Au (hcp): Fermi velocity as controlled by biaxial strain in the (11-20) plane

The aim is to find the biaxial strain in the (11-20) plane at which Au (hcp) has a Fermi velocity of 13.054 ×10⁵ m/s (tolerance 0.020 ×10⁵ m/s). Calculations were run with optB88-vdW in SIESTA. The available settings are limited to -0.5, 0, +0.5 and +1 %.

Starting at +0.5 %, the value obtained is 13.337 ×10⁵ m/s. The value is above the target. With only one point the direction is unclear, so +1 % is tried next, giving 13.474 ×10⁵ m/s. Drawing a straight line through the last two results puts the target near -0.53 %. At -0.5 %, the nearest setting available, the value is 13.062 ×10⁵ m/s. The value is accepted, being within the tolerance, and the search ends.